## Finding the strain along [110] under uniaxial stress that gives NiF2 (rutile) the wanted mean nearest-neighbour distance

Here the target is a mean nearest-neighbour distance of 1.974 Å for NiF2 (rutile), within 0.001 Å, and the quantity we vary is the strain along [110] under uniaxial stress. Calculations are done with PBEsol in VASP. Keep in mind that calculations are available only at -0.8, 0, +0.8 and +1.6 %, so the answer has to be one of these settings.

A first run at 0 % gives 1.981 Å. So far the result is too high. Recall that stretching a crystal usually moves its atoms apart. Following that, we try -0.8 % next and obtain 1.974 Å. That is within the tolerance, which ends the search after two runs.